Films that contain arsenic: selection by ionisation energy

Candidates: 10 films that contain arsenic. Target ionisation energy 5.50 eV ± 0.03 eV. One calculation per candidate, PBE, CP2K 2026.2.

Earlier calculations give the following band gap for the candidates.

```
candidate          crystal structure                     film  band gap (eV)
Cd2AsCl(11-20)                  P3m1                    4.5 Å           1.78
Co2SbAsS2(001)                  P2_1                   11.5 Å           0.26
InAs(110)                zinc blende                   13.1 Å           0.48
GaAs(110)                zinc blende                   18.3 Å           0.60
Si2Ge2AsN3O2(100)                  –  10 Å, As at the surface           1.34
AlIn4As5(010)                     Cm                    6.5 Å           0.51
AlGa4As5(010)                     Cm                    8.2 Å           1.13
BiAsO4(001)                   I4_1/a                    8.9 Å           2.34
GaInAs2(11-20)                   R3m                    4.2 Å           1.53
BaZn2As2(101)                      –  12 Å, As at the surface           0.39
```

Previous results for films that contain arsenic: larger band gap, mostly higher ionisation energy. Used to order the candidates.

1. The first candidate, BaZn2As2(101), gives 4.35 eV.
2. To bring the result up, Si2Ge2AsN3O2(100) is calculated next, with a larger band gap of 1.34 eV. It gives 5.11 eV.
3. From the last two results, linearly, target at band gap ≈ 1.83 eV. Cd2AsCl(11-20) comes closest with 1.78 eV and gives 5.50 eV.

This is the crystal sought. Search closed.